Finding the share of Br replaced by Cl that gives CsSnBr3 (Pnma) a target refractive index

For CsSnBr3 (Pnma), we search for the share of Br replaced by Cl that gives a refractive index of 1.885 within 0.005, using r2SCAN in the unnamed plane-wave code. For this question, the data set offers runs at 0, 16.7, 58.3, 91.7 and 100 % and nowhere else.

The search begins at 16.7 %, which gives 1.929.

Since the value is too high and one run gives no direction, the next run goes to 58.3 %. It returns 1.886.

This lies within the tolerance, so the search stops.